Problem: at which pressure does the mean nearest-neighbour distance of Pt (fcc) reach 2.7446 Å, to within 0.0020 Å? This is answered by calculations with SCAN in GPAW. The available settings are 0, 3, 6 and 12 GPa. Runs cannot be performed anywhere else.

A first calculation at 0 GPa yields 2.7630 Å.

So far the result is too high, and pressure usually brings the atoms closer together. This points to 3 GPa, where we obtain 2.7534 Å.

A straight line through the last two runs reaches the target at about 5.8 GPa. The nearest available setting is 6 GPa, which gives 2.7442 Å.

This falls within the tolerance, which ends the search.